**Lattice parameter c of GeBi2Te4 (R-3m) as a function of pressure**

This section records a search for the pressure at which the lattice parameter c of GeBi2Te4 (R-3m) equals 40.3118 Å to within 0.1000 Å. All runs used rVV10 in Quantum ESPRESSO. Calculations are possible at 0, 2, 4 and 8 GPa only, and at no other setting.

At 0 GPa, the first run gives 41.7193 Å. The current value is too high. From physics, pressure usually shortens the lattice parameters. The next setting is therefore 4 GPa, and there the value is 40.3544 Å. This is within the tolerance, so I ended the search here.